Which of 11 crystals of space group Cm that contain oxygen has a band gap of 7.06 eV, within 0.20 eV? The band gap is calculated with G0W0@PBE in VASP, one candidate at a time. The crystal structures were relaxed beforehand with r2SCAN. For each candidate, the mean atomic mass is already available:

| candidate | mean atomic mass (u) |
|---|---|
| KPTeH2O3 | 31.0 |
| Mg2SiGeO6 | 24.5 |
| BaZr2PbO6 | 62.3 |
| HfTi3O8 | 37.5 |
| MgZn3O4 | 35.6 |
| ScAl3O6 | 22.2 |
| Hf2TiGeO8 | 50.5 |
| KPH2SO3 | 19.0 |
| Pb4TeSO10 | 71.8 |
| Zn3CdO4 | 46.6 |
| Hf2GeSnO8 | 56.4 |

The search relies on a trend seen in earlier results for crystals of space group Cm that contain oxygen. Those with a higher mean atomic mass mostly have a smaller band gap.

For a start, Pb4TeSO10 is taken. Its band gap is 3.64 eV. That is too low, so the next candidate has a lower mean atomic mass: MgZn3O4, with 35.6 u. It gives 2.72 eV. Contrary to the rule of thumb, MgZn3O4 takes the value away from the target. So the mean atomic mass does not settle everything. The search proceeds. Since the value is too low, KPH2SO3 is chosen next for its lower mean atomic mass, 19.0 u. It gives 7.37 eV. By a linear estimate from the last two results, the target lies near a mean atomic mass of 20.1 u. The closest candidate left is ScAl3O6 (22.2 u). It gives 6.99 eV. This is the crystal the search was aiming for.